The question for Zr2HfPdSi4 (Pm) is this: at which strain along [100] under uniaxial stress does its mean nearest-neighbour distance come to 2.580 Å, within 0.002 Å? Calculations with PBEsol in VASP will tell us. The calculations, however, can be carried out only at 0, +1.2, +2.4 and +3.6 %, so any answer has to come from among these settings.

The search opens with a run at 0 %, which gives 2.538 Å. So far the result is too low. Physics tells us that stretching a crystal usually moves its atoms apart, and following that hint we move to +2.4 %, where the value comes out at 2.579 Å. The result therefore lies close enough to the target of 2.580 Å, and we stop after two runs.